### Band gap across crystals of space group Cm: looking for a match

Goal: among 15 crystals of space group Cm, one with a band gap of 0.9 eV, within 0.2 eV. I run HSE06@PBE in GPAW 26.7.0 on the candidates one after the other. Before these runs, the structures were relaxed with LDA.

The mean atomic mass is already known for every candidate and is listed below.

| candidate | mean atomic mass (u) |
|---|---|
| GaAlSb2 | 85.1 |
| AlB5N6 | 13.8 |
| GaInCd3SnO8 | 54.9 |
| Na4SiGeO6 | 24.1 |
| In2Cd3SnO8 | 58.1 |
| Al2Ga3As2P3 | 50.6 |
| Zn4TeSe3 | 78.3 |
| AlGa3Sb4 | 90.4 |
| GaAl3As4 | 56.3 |
| B2PN | 16.7 |
| Y3Al2In3N8 | 48.6 |
| Y2ZrSiO7 | 37.2 |
| Mg4TeSe3 | 57.7 |
| Al2Ga3As5 | 63.8 |
| AlGaIn2O6 | 42.2 |

From what I have seen before for crystals of space group Cm, the band gap tends to fall as the mean atomic mass rises. I pick candidates on that basis.

Candidate 1 is Zn4TeSe3. Result: 1.9 eV. That is too high, so next is a crystal with a higher mean atomic mass: AlGa3Sb4, at 90.4 u. It gives 0.8 eV. Good enough: this crystal meets the target, and it took two runs.